This search identifies, among 12 crystals that contain carbon, a crystal whose minimum direct gap equals 4.2 eV within 0.2 eV, calculating one candidate at a time (G0W0@PBE, VASP). Geometries come from an earlier relaxation with PBE. Each candidate's mean atomic mass is available beforehand:

```
candidate    structure  mean atomic mass (u)
ZnCO3             R-3c                  25.1
HfSi4C5           P3m1                  35.1
SiC        zinc blende                  20.0
SrCN2             R-3m                  31.9
CaC2            I4/mmm                  21.4
Si2CO6              C2                  18.2
CdCO3             R-3c                  34.5
TiSi5C6           P3m1                  21.7
SiSnC2           P-4m2                  42.7
MgCN2             R-3m                  16.1
ZrSiC2          P6_3mc                  35.8
Si3Sn2C5          P3m1                  38.2
```

Guided by earlier results, in which crystals that contain carbon with a higher mean atomic mass mostly show a smaller minimum direct gap, the search proceeds accordingly.

HfSi4C5 is tried first, with a minimum direct gap of 1.8 eV.

This is too low, so a crystal with a lower mean atomic mass follows: TiSi5C6 (21.7 u), giving 2.1 eV.

The value is too low. MgCN2, with a lower mean atomic mass (16.1 u), gives 6.5 eV.

From a straight line through the last two points, the target lies at a mean atomic mass near 19.0 u. We calculate Si2CO6 (18.2 u) and obtain 9.0 eV.

Against the rule of thumb, the value for Si2CO6 moved away from the target. The mean atomic mass is therefore only a partial guide, and the search proceeds. To lower the result, the next candidate has a higher mean atomic mass: CaC2 at 21.4 u, yielding 4.3 eV.

With this result, the crystal matching 4.2 eV is found.